The question addressed here is which biaxial strain in the (0001) plane brings the mean nearest-neighbour distance of NiPtTe2 (R3m) to 2.548 Å, to within 0.001 Å, and it is answered by a series of PBE+D3(BJ) calculations with VASP. Only the settings -0.5, 0, +0.5 and +1 % are admissible in the runs, which means that the search proceeds over these values alone.

A first calculation at 0 % gives a value of 2.543 Å. As the current result is too low and stretching a crystal usually moves its atoms apart, the search continues on the side this indicates, with +1 %. That run gives 2.553 Å.

A straight line through the last two runs reaches the target at about +0.50 %. The nearest available setting is +0.5 %, and there the calculation gives 2.548 Å. Since this falls inside the tolerance, the search ends, after three runs in total.